### Steering the mean nearest-neighbour distance of CrN (WC type) with the shear strain between [1-100] and [11-20]

This search looks for the shear strain between [1-100] and [11-20] that gives CrN (WC type) a mean nearest-neighbour distance of 2.0144 Å, within 0.0008 Å. Each run is a calculation with PBE in GPAW 26.7.0. Runs were possible at a fixed set of values, namely 0, +1.12, +2.25 and +3.38 %.

The first run, at 0 %, gives 2.0200 Å. The first result, from an end of the range, was too high. All remaining settings lie on one side of it. The next choice is +2.25 %. That run returns 2.0099 Å. The last two runs define a straight line. It hits the target at roughly +1.2 %. At +1.12 %, the nearest setting, the value is 2.0149 Å. That counts as a match for 2.0144 Å. The search stops after three runs.